The question is which of 15 point defects in crystals that contain germanium has a change in volume per atom of -1.00 %, within 0.09 %. We calculate the change in volume per atom one candidate at a time, with rVV10 in the unnamed code.

From earlier calculations we already know the distance to the site's neighbours of every candidate. They are collected here.

```
candidate,crystal structure,defect,mean distance to neighbours (Å)
PdGeS3,C2/m,"Si-doped, cell of 30 atoms",2.1694
AlGe2SbTe5,P3m1,"Sn-doped, cell of 36 atoms",3.0961
GeBi2Sb2Te7,P3m1,"Sn-doped, cell of 36 atoms",3.1910
GeBiSb3Te7,P3m1,"Ga-doped, cell of 48 atoms",3.0838
GeS,Pnma,"Cu-doped, cell of 32 atoms",2.2338
Ge4SnTe4S,R3m,"Br-doped, cell of 30 atoms",3.0369
Ge2BiSbTe5,R3m,"Sc-doped, cell of 36 atoms",3.0031
Y2Ge2Te5,P-3m1,"Sn-doped, cell of 36 atoms",3.1689
GeSe,Pnma,6.25% Nb,2.6812
Ge3Bi2Te6,Cm,"Sb-doped, cell of 33 atoms",3.0080
GeBiTe3,P-31m,"Se-doped, cell of 30 atoms",2.4358
Ge7SnSe8,Cm,"Cl-doped, cell of 32 atoms",2.8960
GeSb2Te3S,R3m,"Ga-doped, cell of 28 atoms",2.8234
Ge2SeS,Pm,12.5% As,2.5828
YGe2SbTe5,P3m1,25% Pb,3.2605
```

For point defects in crystals that contain germanium, earlier results suggest that where the distance to the site's neighbours is larger, the change in volume per atom is mostly larger as well. That points us toward the next candidate.

The search begins with Ge2SeS with 12.5% As, whose change in volume per atom turns out to be -1.12 %.

The result falls short of the target. Next comes GeSe with 6.25% Nb, with a larger distance to the site's neighbours of 2.6812 Å, and it gives -1.04 %.

This is the crystal we were looking for, and the search ends here.